One candidate at a time, the minimum direct gap of 15 crystals that contain silicon is calculated with revPBE in SIESTA until one comes to 1.21 eV within 0.20 eV. All structures were relaxed with PBE before these calculations.

Each candidate's mean atomic mass is known in advance:

```
candidate,structure,mean atomic mass (u)
SiGe,P-6m2,50.36
Si3N4,Fd-3m,20.04
Si5Ge,P3m1,35.51
SiC,zinc blende,20.05
Si5Ge3,P-43m,44.79
Si7GeC8,P3m1,22.83
Si2GeSn3N8,Pm,42.64
SiC,P3m1,20.05
SiGeO4,I-4,27.45
Si7GeC8,R3m,22.83
HfSi2PbO8,Pmmm,47.49
MnSiN2,Pna2_1,27.76
SiGeN2O,P2_1,28.95
Si7SnC8,P3m1,25.71
SiO2,P3_221,20.03
```

Earlier results suggest that, within crystals that contain silicon, the minimum direct gap is mostly smaller where the mean atomic mass is higher. This informs the next choice.

1. First comes Si7GeC8 (R3m). Its minimum direct gap is 3.05 eV.
2. That is too high. The next candidate has a higher mean atomic mass: Si5Ge (35.51 u), which gives 1.40 eV.

The result is close enough to the target, and the search among crystals stops here.